**A target effective hole mass among crystals of four elements**

An effective hole mass of 1.75 mₑ, within 0.06 mₑ, is the target for a search among 9 crystals of four elements. Each candidate is calculated in turn with PBEsol in CP2K 2026.2. The minimum direct gap of each candidate is known from earlier calculations and is listed below.

<table>
<tr><th>candidate</th><th>minimum direct gap (eV)</th></tr>
<tr><td>LiZnPTe4 (I-4)</td><td>0.7</td></tr>
<tr><td>Lu2GaInO6 (P-6m2)</td><td>2.1</td></tr>
<tr><td>Zn2Cd2SeS3 (Cm)</td><td>1.1</td></tr>
<tr><td>Mg2ScNbO6 (P4/mmm)</td><td>1.7</td></tr>
<tr><td>YScGaN3 (P3m1)</td><td>1.7</td></tr>
<tr><td>ScGa2BP4 (Pm)</td><td>0.9</td></tr>
<tr><td>K3TaNb2O9 (P4mm)</td><td>2.3</td></tr>
<tr><td>Y2TaNbO8 (P2)</td><td>3.7</td></tr>
<tr><td>Al6GaAs6P (Imm2)</td><td>1.3</td></tr>
</table>

A trend is known from earlier results for crystals of four elements: a larger minimum direct gap mostly goes with a larger effective hole mass. It is applied here to guide the choice. The effective hole mass of K3TaNb2O9, taken first, comes out as 1.54 mₑ. With the result too low, Y2TaNbO8 is calculated next, as its minimum direct gap of 3.7 eV is larger. The value obtained is 1.74 mₑ. The crystal sought is thereby found, and no further candidates are examined.